I tried to determine the biaxial strain in the (001) plane at which NbVO4 (Cmmm) reaches a density of 5.265 g/cm³, allowing a deviation of 0.005 g/cm³. All runs were done with PBEsol in GPAW 26.7.0. The settings available to me were -0.5, 0, +0.5 and +1 %, and no others.

My first run, at 0 %, gave 5.324 g/cm³.
Because stretching a crystal usually lowers its density, and my value was too high, I tried +0.5 % next and obtained 5.293 g/cm³.
A straight line through the last two runs reaches the target at about +0.95 %. The nearest setting I could use was +1 %, and it gave 5.262 g/cm³.
Since this lies within the tolerance, I took it as the final result and stopped.

The runs I made, listed in the same order as I did them, are shown in this table.

| strain (%) | density (g/cm³) |
|---|---|
| 0 | 5.324 |
| 0.5 | 5.293 |
| 1 | 5.262 |